Which of 10 sheets that contain selenium has a minimum direct gap of 0.537 eV, within 0.070 eV? Candidates are calculated one at a time, using r2SCAN+D3(BJ) in VASP.

Each candidate has a mean nearest-neighbour distance from earlier calculations. These are listed below.

```
candidate	form	mean nearest-neighbour distance (Å)
SnSe2	parallel, Se over Sn	2.7114
HgPbSe2	2 layers	2.7041
Zr2TiSe6	2 layers	2.6169
SiSeS	2 layers	2.3674
Bi3SbTeSe3S2	2 layers	2.8192
WSe2	2 layers	2.5314
ZrSeS	5 layers	2.6052
Hf3SeS5	single layer	2.5498
GaSe	turned 180°, Se over a hollow	2.4446
Mo4Se7S	single layer	2.4840
```

Among sheets that contain selenium, a larger mean nearest-neighbour distance mostly goes with a smaller minimum direct gap. Earlier results show this. The choice of candidate follows it.

The search starts with WSe2. The result is 1.654 eV. The result exceeds the target. So the search moves to a larger mean nearest-neighbour distance, picking SnSe2 (2.7114 Å). The result is 1.188 eV. The value lies above the target. A candidate with a larger mean nearest-neighbour distance is needed. Bi3SbTeSe3S2, at 2.8192 Å, gives 0.546 eV. This is the crystal that was looked for. The search took three runs.